### Finding the pressure that gives LiBC (P6_3/mmc) the density we want

We now use UPET 0.3.1 and PET-MAD-S 1.6 to find out at what pressure the density of LiBC (P6_3/mmc) comes to 2.302 g/cm³, allowing a tolerance of 0.010 g/cm³. Each calculation has to use one of the settings listed here: 0, 3, 6 and 12 GPa.

Our first calculation is at 0 GPa. The result is 2.187 g/cm³. At the moment the value is too low. It helps to recall that pressure raises the density. Following this, we choose 6 GPa, and the result is 2.297 g/cm³. We have found it: 6 GPa gives 2.297 g/cm³, close enough to 2.302 g/cm³.